At which pressure does the mean nearest-neighbour distance of BaSrPdO3 (Imm2) reach 2.174 Å, within 0.003 Å? Answered by PBEsol calculations in VASP. Runs are possible only at 0, 3, 6 and 12 GPa.

Beginning at 12 GPa: 2.152 Å. Pressure usually brings the atoms closer together. With the value too low, this points to 3 GPa, which gives 2.189 Å. The last two points, joined by a straight line, give about 6.6 GPa. Closest available is 6 GPa, giving 2.175 Å. The target of 2.174 Å is met within tolerance, so the search stops here.